### Crystals that contain hafnium screened for a prescribed effective hole mass

This section describes a search among 13 crystals that contain hafnium for an effective hole mass of 2.000 mₑ, with a tolerance of 0.090 mₑ. Calculations are performed with LDA in GPAW 26.7.0, one candidate at a time. The band gap of each candidate, known from earlier calculations, is listed below.

```
candidate              band gap (eV)
BaCaHf2O6 (P4mm)               3.370
HfSnO3 (R-3)                   2.039
Ba2HfSi2O8 (P4bm)              4.320
HfSnO3 (R3m)                   2.663
Zr3HfO8 (C222)                 4.012
HfO2 (Pca2_1)                  4.295
HfNiSn (half-Heusler)          0.418
HfTiO4 (P-42_1m)               2.372
Hf2GeSnO8 (Pm)                 2.809
HfNiSi (half-Heusler)          0.759
HfSO (P2_13)                   2.630
HfPdSn (half-Heusler)          0.444
HfPdPb (half-Heusler)          0.317
```

Earlier results for crystals that contain hafnium show that those with a larger band gap mostly have a larger effective hole mass. This is used to guide the choice of candidates. For BaCaHf2O6, the first candidate, the calculated effective hole mass is 1.652 mₑ. A larger band gap is sought in the next candidate because the last result lies below the target. This leads to Zr3HfO8, with 4.012 eV, which gives 1.143 mₑ. Contrary to expectation, Zr3HfO8 gives a value further from the target. This indicates that the band gap is not all that counts, and further candidates are considered. A larger band gap is sought in the next candidate because the last result lies below the target. This leads to Ba2HfSi2O8, with 4.320 eV, which gives 3.204 mₑ. A linear estimate from the last two results places the target near a band gap of 4.140 eV. The closest remaining candidate is HfO2, at 4.295 eV, which yields 1.954 mₑ. This is within the tolerance around the target of 2.000 mₑ, so this crystal is the one sought. The search is ended after four runs.